### Search among crystals of space group P6_3/mmc for a target density

Here, 17 crystals of space group P6_3/mmc are candidates, and the task is to find one whose density is 2.4 g/cm³, within 0.3 g/cm³. Density is calculated for each in turn with LDA in VASP. The mean atomic mass of each candidate is already known and is listed below.

```
candidate	mean atomic mass (u)
SrMg2	45
Y	89
BP	21
Mg2Zn	38
Rb	85
CaSe	60
KF	29
MoSe2	85
BaH2	46
Ti2CS	35
SrPtAs	119
Ag	108
TiAs	61
CuI	95
V2AlC	35
Ti3C2	34
Be3N2	11
```

Earlier results for crystals of space group P6_3/mmc show that those with a higher mean atomic mass mostly have a higher density, and this guides the choice. First, MoSe2 is calculated, giving 7.2 g/cm³. BP follows, as its mean atomic mass of 21 u is lower and the last result was too high. The result is 2.0 g/cm³. Drawing a straight line through the last two results points to a mean atomic mass of about 26 u. KF, with 29 u, is nearest among those left and gives 2.3 g/cm³. That value lies within the tolerance, and the search among crystals ends here after three runs.